## Finding the right share of S replaced by Se for a chosen linear thermal expansion coefficient at 300 K in LaS (rock salt)

At which share of S replaced by Se does the linear thermal expansion coefficient at 300 K of LaS (rock salt) reach 10.72 ×10⁻⁶/K, give or take 0.04 ×10⁻⁶/K? Calculations with PBEsol in VASP can answer that. The possible settings are 0, 25, 50, 75 and 100 %. Runs at other values are not an option.

To begin with, a run at 50 % gives 10.44 ×10⁻⁶/K. That lies below the target. To see which way to go, a second run is made at 0 %, and it gives 9.69 ×10⁻⁶/K. The linear estimate from the last two runs is about 69 %. The nearest setting to that is 75 %, and the run there gives 10.63 ×10⁻⁶/K. The step was in the right direction but too short, so we go on to 100 % and get 10.73 ×10⁻⁶/K. This meets the target of 10.72 ×10⁻⁶/K within the tolerance, so no further runs are needed. In all, the search took four runs. If we interpolate between the runs, exactly 10.72 ×10⁻⁶/K falls at about 97.5 %.